### Tuning the mean nearest-neighbour distance of WS2 (P6_3/mmc) by strain along [1-100] under uniaxial stress

For WS2 (P6_3/mmc), the strain along [1-100] under uniaxial stress is sought at which the mean nearest-neighbour distance equals 2.401 Å within 0.001 Å. All runs use MACE-MPA-0+D3(BJ) in MACE 0.3.16. Runs exist for -1, 0, +1 and +2 % only.

The first run, at +1 %, gives 2.409 Å. It is known that stretching a crystal usually moves its atoms apart. With the current value too high, the next run uses 0 % and yields 2.408 Å. The direction was right but the step too small. At −1 %, further on, the result is 2.402 Å. That result meets the target of 2.401 Å within the tolerance, so no further runs are needed.

The table below gives every run in the sequence in which it was performed.

| strain (%) | mean nearest-neighbour distance (Å) |
|---|---|
| 1 | 2.409 |
| 0 | 2.408 |
| −1 | 2.402 |